**Finding the biaxial strain in the (11-20) plane that gives Cu3Pt2 (R-3m) a chosen density**

Using PBE in Quantum ESPRESSO 7.5, we search for the biaxial strain in the (11-20) plane at which the density of Cu3Pt2 (R-3m) comes to 14.302 g/cm³, allowing a deviation of 0.030 g/cm³. The calculations cover only the settings -1, 0, +1 and +2 %.

The search opens with a run at 0 %. It yields 14.154 g/cm³. So far the value is too low. Given that stretching a crystal usually lowers its density, the search turns to -1 %, where the calculation yields 14.315 g/cm³. This meets the target 14.302 g/cm³ within the tolerance and ends the search after two runs. To reach exactly 14.302 g/cm³, interpolation between the runs suggests about -0.92 %.